The lattice parameter a of Ba2NbInO6 (P4/mmm) is to reach 4.121 Å, within 0.002 Å, by a suitable choice of pressure. Calculations with r2SCAN in VASP find it. Runs are possible only at 0, 1.5, 3 and 4.5 GPa.

We begin at 0 GPa and obtain 4.143 Å.

The value is too high. We know that pressure usually shortens the lattice parameters, so 1.5 GPa is the setting to try, and it yields 4.131 Å.

A linear estimate gives about 2.8 GPa. The nearest setting that can be run is 3 GPa. It gives 4.120 Å.

The result meets the target 4.121 Å within the tolerance, so no further run is needed.

For reference, all runs of this exercise are tabulated below in the order performed.

```
pressure (GPa)  a (Å)
0               4.143
1.5             4.131
3               4.120
```